Target: a density of states near the Fermi level of 0.92 states/eV per atom, within 0.03 states/eV per atom, among 9 crystals that contain iridium. Candidates are computed in turn with PBE in GPAW. Earlier calculations already provide the mean nearest-neighbour distances of the candidates, shown here:

| candidate | mean nearest-neighbour distance (Å) |
|---|---|
| GaIr2As (P-6m2) | 2.5540 |
| Pt3IrSi2Ge2 (Pm) | 2.4486 |
| AlNiCuIr (R3m) | 2.4757 |
| NiPtIr2Si4 (Pm) | 2.3956 |
| Mn3Al3IrSn (P-6m2) | 2.6467 |
| PtIr3Si4 (P4mm) | 2.4349 |
| Mn3Ir (P6_3/mmc) | 2.4682 |
| CuIr3 (P-6m2) | 2.6861 |
| IrMo (R-3m) | 2.7562 |

Among crystals that contain iridium, those whose mean nearest-neighbour distance is larger have mostly shown a higher density of states near the Fermi level in earlier results. The search uses this as a guide.

The first candidate, NiPtIr2Si4, gives 0.24 states/eV per atom. The result is too low. Next comes CuIr3, whose mean nearest-neighbour distance is larger (2.6861 Å). It gives 1.14 states/eV per atom. A straight line through the two latest results reaches the target at a mean nearest-neighbour distance of about 2.6151 Å. Next is Mn3Al3IrSn, the closest left at 2.6467 Å, giving 0.68 states/eV per atom. Search closed without a match. The results so far and the search rule place the wanted crystal at a mean nearest-neighbour distance between 2.6467 Å and 2.6861 Å, but none of the untried candidates falls in that range. The closest result was that of CuIr3, at 1.14 states/eV per atom.